Which of 10 crystals that contain magnesium has a band gap of 3.065 eV, within 0.200 eV? We calculate the band gap one candidate at a time with r2SCAN in VASP 6.6.1. We take the crystal structures from an earlier relaxation with PBEsol.

Each candidate comes with a known mean atomic mass, listed below.

<table>
<tr><th>candidate</th><th>structure</th><th>mean atomic mass (u)</th></tr>
<tr><td>Mg2SiSnO6</td><td>R3</td><td>29.14</td></tr>
<tr><td>MgAl2O4</td><td>Imma</td><td>20.32</td></tr>
<tr><td>Mg3ZnO4</td><td>Pm-3m</td><td>25.29</td></tr>
<tr><td>MgSi2GeP4</td><td>I-4</td><td>34.63</td></tr>
<tr><td>BaYMg4</td><td>P-6m2</td><td>53.91</td></tr>
<tr><td>Mg3Hf2O7</td><td>Cmc2_1</td><td>45.16</td></tr>
<tr><td>MgGa4CdO8</td><td>R3m</td><td>38.83</td></tr>
<tr><td>Mg2ZnCd4Se7</td><td>R3m</td><td>79.74</td></tr>
<tr><td>BaMg3S4</td><td>Pm-3m</td><td>42.31</td></tr>
<tr><td>Ba3MgS4</td><td>Pm-3m</td><td>70.57</td></tr>
</table>

For crystals that contain magnesium, earlier results link a higher mean atomic mass mostly to a smaller band gap. We pick candidates with this in mind.

The search begins with MgSi2GeP4 and obtains 0.000 eV. We need a lower mean atomic mass and take Mg3ZnO4, with 25.29 u. It returns 2.994 eV. That matches the target 3.065 eV within the tolerance, and the search stops at this crystal after two runs.